# Tuning the band gap of Ca2SiO4 (Pnma) by biaxial strain in the (001) plane

Target: a band gap of 4.237 eV for Ca2SiO4 (Pnma), within 0.008 eV. Variable: biaxial strain in the (001) plane. Method: PBEsol in CP2K 2026.2. The atomic positions and cells were relaxed with r2SCAN before this step. Only the following settings are available: -4.5, -3, -1.5 and 0 %.

The first run is at 0 %. It gives 4.166 eV. A value that is too low at an end setting leaves one direction open. The search takes that direction. −1.5 % gives 4.232 eV. The target was 4.237 eV. This result is within the tolerance, so the search ends.